In this example, the question is at which thickness of a film with (110) faces the mean nearest-neighbour distance of AlN (zinc blende) reaches 1.8295 Å, within 0.0030 Å. To answer it, we run calculations with PBE in the unnamed code. Before you choose, check which settings are available. The calculations exist only for 4.6, 9.3, 13.9 and 18.6 Å.

Our first try is at 18.6 Å, and it gives 1.8811 Å. With the first run at the end of the range and its value too high, the settings on one side are all that is left. The run with 9.3 Å gives 1.8557 Å. The last step went the right way but not far enough, so we go further, to 4.6 Å. This gives 1.8310 Å. We are now within the tolerance, which ends the search after three runs.

All of the runs discussed so far are collected in the following table, from first to last.

```
thickness (Å)  mean nearest-neighbour distance (Å)
18.6                                        1.8811
9.3                                         1.8557
4.6                                         1.8310
```